**The minimum direct gap across crystals of 5 elements: looking for a given value**

There are 9 crystals of 5 elements to choose from. The target is a minimum direct gap of 3.3 eV, with a tolerance of 0.1 eV. The candidates are calculated one after another with PBEsol in VASP. For each candidate, the mean nearest-neighbour distance is already known from earlier work. The table shows these values.

```
candidate       structure  mean nearest-neighbour distance (Å)
BaZrSnPbO6           Pmmm                               2.2300
YAl2Ga4InN8            Pm                               1.9440
CsRbSn2Pb2O7           P3                               2.1594
MgSc2Al2CdO8           Pm                               1.9446
CaMgZn2Sn2Se8          C2                               2.5087
CaCdCu4Sn2S8        P-42m                               2.3504
Na2Li2Ta3NbO12         R3                               1.9833
BaSrHfTiO6          F-43m                               2.1538
Zn3CdTe2SeS            Cm                               2.4682
```

We use a trend to guide the search. For crystals of 5 elements, earlier results link a larger mean nearest-neighbour distance to a smaller minimum direct gap in most cases. The first candidate is BaSrHfTiO6. Its minimum direct gap comes out as 2.4 eV. This result is too low. So the next candidate should have a smaller mean nearest-neighbour distance. I chose Na2Li2Ta3NbO12, with a mean nearest-neighbour distance of 1.9833 Å. It gives 3.2 eV. The target of 3.3 eV is met within the tolerance. The search over crystals took two runs.